For 8 films with (110) faces that contain rhodium, the aim was to find one with a net spin moment per atom of 2.11 μB, within 0.05 μB. The net spin moment per atom was obtained one candidate at a time, with PBE in VASP.

Listed below is the mean nearest-neighbour distance of each candidate, taken from earlier calculations.

| candidate | crystal structure | film | mean nearest-neighbour distance (Å) |
|---|---|---|---|
| CoRh(110) | P4/mmm | 5.6 Å | 2.473 |
| FeRh(110) | CsCl type | 17.0 Å | 2.578 |
| AlFeRh2(110) | – | 8 Å, Fe at the surface | 2.554 |
| Al2CoRh(110) | P4/mmm | 6.2 Å | 2.487 |
| In2Fe3Rh5(110) | – | 11 Å, In at the surface | 2.575 |
| Mg2Fe3Rh5(110) | – | 11 Å, Mg at the surface | 2.542 |
| Co2Rh3Re5(110) | – | 10 Å, Co at the surface | 2.558 |
| Zr2Fe3Rh5(110) | – | 11 Å, Zr at the surface | 2.599 |

In the search, use was made of earlier results for films with (110) faces that contain rhodium, which show that a larger net spin moment per atom is mostly found together with a larger mean nearest-neighbour distance.

First, AlFeRh2(110) was calculated, with a result of 0.96 μB. Too low, so the search moved to a larger mean nearest-neighbour distance, choosing FeRh(110) at 2.578 Å. It gave 2.12 μB. The tolerance is met, so this is the crystal that was being looked for.